### Dependence of the maximum atomic spin moment of Fe2Co3Ni2Pt (Pmmm) on the biaxial strain in the (001) plane

The question here is which biaxial strain in the (001) plane gives Fe2Co3Ni2Pt (Pmmm) a maximum atomic spin moment of 2.797 μB, within 0.006 μB. It is answered by a series of PBEsol calculations in VASP 6.6.1. Calculations are available only at the settings -3, -2, -1 and 0 %.

A first calculation at -3 % gives a value of 2.669 μB. The result of the first run, made at an end of the range, is too low. Only settings on one side are left, and -2 % comes next, giving 2.709 μB. A straight line through the last two runs reaches the target at about +0.2 %. The nearest available setting is 0 %, which gives 2.795 μB. This is close enough to the target of 2.797 μB, and the search stops.